### Tuning the strain normal to the plane of ScGaO3 (R32) by biaxial strain in the (0001) plane

We want to find the biaxial strain in the (0001) plane at which the strain normal to the plane of ScGaO3 (R32) reaches −0.981 %, within 0.200 %. To answer this, we run calculations with PBE in the unnamed code. We can only run the calculations at -2.4, -1.2, +1.2 and +2.4 %.

The search starts at −2.4 %, where the result is 2.083 %. So far the result is too high. We know that a crystal that is stretched in a plane usually gets thinner across it. This points to +1.2 %, which yields −1.006 %. The result falls within the tolerance, so no further run is needed. By interpolation between the runs, the value of exactly −0.981 % corresponds to about +1.17 %.